### A target mean nearest-neighbour distance among crystals that contain nitrogen

We search 16 crystals that contain nitrogen for a mean nearest-neighbour distance of 1.66 Å, within 0.04 Å, calculating one candidate at a time with MACE-MPA-0 in MACE 0.3.16. For each candidate, the mean atomic mass is known in advance, as the following table shows.

```
candidate   structure  mean atomic mass (u)
NbCrCN           P3m1                 42.73
MgHfN2           P3m1                 57.70
AlBN2          Pmc2_1                 16.45
AlIn2AsN4         I-4                 48.45
Al3Ga3As5N       Pmm2                 56.56
HfSi5N8            Pm                 30.78
ScGa5N6            R3                 39.80
Zr2Ti3N5         C2/m                 39.61
Pb3SbN          Pm-3m                151.47
TaNb3N4O4          Cm                 48.31
GaAlN2         Pca2_1                 31.18
VCrW2N4          Pmm2                 65.83
Ba2H3Se6N       P-62m                 63.79
Zr2N        CdI2 type                 65.48
Sr3PN           Pm-3m                 61.57
In5As2P2N         R3m                 79.99
```

For crystals that contain nitrogen, earlier results indicate that the mean atomic mass and the mean nearest-neighbour distance mostly rise together, with a higher mean atomic mass going with a larger mean nearest-neighbour distance. We let this guide the search.

Beginning with Pb3SbN, we find a mean nearest-neighbour distance of 2.75 Å.

The result is too high, so we pick TaNb3N4O4, which has a lower mean atomic mass of 48.31 u. Its calculation gives 1.96 Å.

That is too high, so the next candidate should have a lower mean atomic mass: AlBN2, with 16.45 u, which gives 1.66 Å.

We have therefore found the crystal in question and can stop here.